Hf2TiO6 (P-3m1): the pressure required for a prescribed band gap

To determine at which pressure the band gap of Hf2TiO6 (P-3m1) comes to 2.08 eV (within 0.01 eV), we performed a series of PBE calculations with CP2K. The crystal structures used in these calculations had previously been relaxed at the PBEsol level. Runs can be carried out only at 0, 5, 10, 15 and 20 GPa, with no intermediate settings.

The first run, at 0 GPa, gives 1.96 eV. With the first run placed at one end of the range of settings and its result too low, all remaining candidates lie on a single side. Among them, 5 GPa comes next, and it gives 2.01 eV. The linear estimate based on the last two runs is about 12.0 GPa, and the closest setting that can be used, 10 GPa, gives 2.04 eV. From a straight line through the last two points, the target should lie at roughly 16.7 GPa. The run at 15 GPa, the nearest setting available, yields 2.08 eV. With this result inside the tolerance, the search stops, having taken four runs in total.